Find which of 14 crystals of space group C2 has a Debye temperature within 10.00 K of 419.86 K. Each candidate is calculated in turn, using MACE-MPA-0+D3(BJ) in MACE 0.3.16. Earlier calculations give the volume per atom of each candidate, listed below.

| candidate | volume per atom (Å³) |
|---|---|
| Hg3TeS2 | 26.20 |
| LaLuTa2O8 | 12.74 |
| MgSc3HfIn3O12 | 14.53 |
| Zn2Sn2AsP3 | 23.20 |
| Zr3Hf3Ge2O16 | 11.01 |
| Al3AsP2O12 | 13.29 |
| Ti2CO6 | 13.35 |
| GeC3O8 | 9.16 |
| Al3As2PO12 | 13.62 |
| LuInSi2O7 | 12.37 |
| LaScSi2O7 | 12.81 |
| YScHf2O7 | 15.25 |
| AlGaP2Se8 | 25.41 |
| Na3LiNb4O12 | 13.66 |

Earlier results suggest that, for crystals of space group C2, a larger volume per atom usually comes with a lower Debye temperature, so we choose accordingly.

Starting with AlGaP2Se8, the calculated Debye temperature is 198.40 K. The value is too low. Moving to a smaller volume per atom, YScHf2O7 (15.25 Å³) gives 285.46 K. Too low, so Zr3Hf3Ge2O16 is tried next, with its smaller volume per atom of 11.01 Å³. Result: 423.28 K. We have found the crystal matching 419.86 K, after three runs.